The search concerns SiSn (R-3m): which share of Sn replaced by Al gives a lattice parameter c of 21.171 Å, within 0.010 Å? It is carried out with LDA in SIESTA. Calculations are possible at 0, 7.14, 12.5 and 25 % and at no other setting.

The search begins at 25 %, which gives 21.315 Å. An extreme setting was used first and produced a result above the target. Only one side of the range is left to search. 7.14 % gave 21.165 Å. With this, the target of 21.171 Å is matched within the tolerance. The search ends here.